At what share of Al replaced by Ge does the density of AlNi (CsCl type) come to 6.091 g/cm³, give or take 0.100 g/cm³? This search answers the question with HSE06 calculations run in the unnamed plane-wave code. Runs are available at 0, 25, 50, 75 and 100 % and at no other settings.

At 100 %, the starting point, the calculation yields 8.682 g/cm³. With the first run at a limit of the range and its value too high, the remaining choices all lie on one side. The run at 75 % yields 8.179 g/cm³. Since the last step helped but did not go far enough, we move on in the same direction to 25 %. The result is 6.835 g/cm³.

The last step went the right way but not far enough, so the next run is at 0 %, further on. It gives 6.044 g/cm³. This is within the tolerance, so the search is complete. An interpolation between the runs suggests that the value would be exactly 6.091 g/cm³ at about 1.5 %.